**Matching a target ionisation energy within sheets that contain lead**

Goal: one of 10 sheets that contain lead with an ionisation energy of 7.40 eV, within 0.09 eV. Candidates are calculated singly with r2SCAN in VASP.

Earlier calculations provide the mean nearest-neighbour distance for all candidates, as follows.

| candidate | mean nearest-neighbour distance (Å) |
|---|---|
| PbClF | 2.70 |
| PbO2 | 2.21 |
| PbIF | 2.83 |
| PbI2 | 3.26 |
| Hg3SiPb2Cl18 | 2.48 |
| PbBrF | 2.75 |
| PbS | 2.66 |
| Zn3Si2PbCl18 | 2.32 |
| ZnPbCl6 | 2.48 |
| PbAsSe | 2.55 |

Earlier results for sheets that contain lead show that those with a larger mean nearest-neighbour distance mostly have a smaller value of ionisation energy. I use this to choose the next candidate.

My first run is for ZnPbCl6, and the result is 8.35 eV. The result is above the target. Next is PbClF, with a larger mean nearest-neighbour distance of 2.70 Å, which gives 7.59 eV. Linear estimate from the last two runs: a mean nearest-neighbour distance of about 2.75 Å. Of those left, PbBrF (2.75 Å) is nearest and gives 7.45 eV. This is the crystal I was looking for, so the search ends here.